**Matching a set volume per atom for AlInCu2O4 (P-3m1) by varying the biaxial strain in the (10-10) plane**

The aim is to find the biaxial strain in the (10-10) plane at which the volume per atom of AlInCu2O4 (P-3m1) reaches 11.49 Å³, to within 0.02 Å³. This is determined from calculations with PET-OMAD-S+D3(BJ) in UPET 0.3.1. Results can only be obtained for -2, -1, 0, +1 and +2 %.

The initial calculation, at +1 %, returns 11.62 Å³. At this stage the result is too high. It is known that stretching a crystal usually gives it more volume, so the search moved to −1 %, which gave 11.39 Å³. A linear estimate from the last two runs puts the target at roughly −0.1 %. The closest setting available is 0 %, and it gives 11.50 Å³. This meets the target within the tolerance, so the search is complete after three runs.